## Searching over the strain along [001] under uniaxial stress for a chosen density of WMo3N4 (Imm2)

Using LDA in VASP, I searched for the strain along [001] under uniaxial stress at which WMo3N4 (Imm2) has a density of 11.27 g/cm³, within 0.01 g/cm³. Settings other than -3.6, -2.4, -1.2 and 0 % could not be run, so only those values are covered.

At -3.6 %, the first calculation comes out at 11.35 g/cm³. The value so far is too high. Since stretching a crystal usually lowers its density, the next setting to try is -1.2 %, which gave 11.21 g/cm³.

Drawing a straight line through the last two points puts the target near -2.2 %. At -2.4 %, the closest setting available, the result is 11.28 g/cm³. That is within tolerance of the target, so the search stops here.